We ask at which biaxial strain in the (001) plane the density of MnFe2Co4Ni5 (Pmm2) reaches 8.436 g/cm³, within 0.009 g/cm³. We answer this with MACE-MPA-0 calculations in MACE. Calculations are available only at -0.8, 0, +0.8 and +1.6 %.

The first run, at 0 %, gives 8.553 g/cm³. The current result is too high. It is known that stretching a crystal usually lowers its density. This points to +1.6 %, which yields 8.441 g/cm³. With this result inside the tolerance, the search stops.